The task was to identify, among 15 crystals that contain magnesium, a crystal with a bulk modulus of 134.60 GPa ± 4.00 GPa. I calculated candidates one by one using MACE-MPA-0 in MACE 0.3.16.

Earlier calculations provide the mean nearest-neighbour distance for all candidates. I list them here.

| candidate | structure | mean nearest-neighbour distance (Å) |
|---|---|---|
| Mg3Zn4O7 | R3m | 1.9960 |
| MgZn2Cu2O5 | R3m | 1.9791 |
| MgZnCuO3 | P3m1 | 1.9837 |
| MgCd2CoO4 | Cm | 2.0565 |
| Mg2Zn3Se4S | R3m | 2.4735 |
| MgCdO2 | P3m1 | 2.0457 |
| MgSeO | R3m | 2.1943 |
| MgHg4S5 | I-4m2 | 2.5615 |
| Mg4Ta2O9 | P3c1 | 1.9978 |
| MgHf4Al6Au | C2/m | 2.7924 |
| Mg2Ag5 | C2/m | 2.9023 |
| Mg6TeSeO12 | R-3 | 1.9289 |
| Mg3Zn3Cd2O8 | P3m1 | 2.0144 |
| MgZn4CdTe6 | C2 | 2.7113 |
| MgRuO3 | Pnma | 2.0062 |

For crystals that contain magnesium, earlier results show that a larger mean nearest-neighbour distance mostly goes with a lower bulk modulus, and I choose the next candidate on that basis.

1. Starting candidate: Mg3Zn4O7, result 123.72 GPa.
2. The result is below the target. Next came MgZn2Cu2O5, with a smaller mean nearest-neighbour distance of 1.9791 Å, which gave 122.12 GPa.
3. Against the rule of thumb, MgZn2Cu2O5 moved away from the target. Since the mean nearest-neighbour distance does not decide everything, I carried on. To bring the value up, I picked Mg6TeSeO12, with a smaller mean nearest-neighbour distance (1.9289 Å), and got 131.24 GPa.

With this result inside the tolerance, I have found the crystal, after three runs.